Screening crystals that contain nitrogen by mean nearest-neighbour distance

This entry identifies which of 13 crystals that contain nitrogen has a mean nearest-neighbour distance of 2.2810 Å, within 0.0300 Å. It calculates the mean nearest-neighbour distance for one candidate at a time with r2SCAN+rVV10 in VASP. The candidates and their known mean atomic masses are as follows.

| candidate | structure | mean atomic mass (u) |
|---|---|---|
| TaNb2VN4 | Pmm2 | 59.2 |
| LuYGaN3 | Imm2 | 62.6 |
| Al3In2As4N | R3m | 62.4 |
| InB2N3 | Fmm2 | 29.7 |
| NbN | WC type | 53.5 |
| Ga2BrN | P-6m2 | 58.3 |
| B3PN2 | P-6m2 | 15.2 |
| Si2GeN4 | R3m | 26.4 |
| AuN2 | Fmmm | 75.0 |
| ZnAgN | half-Heusler | 62.4 |
| GaH2N | P3m1 | 21.4 |
| Al5GaN6 | P31m | 24.1 |
| Al3B3As2N4 | P3m1 | 26.6 |

Earlier results for crystals that contain nitrogen show that those with a higher mean atomic mass mostly have a larger mean nearest-neighbour distance. This guides the choice of candidates.

1. Starting with B3PN2, the search obtains 1.6080 Å.
2. That is too low, so the next candidate has a higher mean atomic mass: Ga2BrN, with a mean atomic mass of 58.3 u. It gives 2.2714 Å.

The crystal therefore fits the target, which ends the search.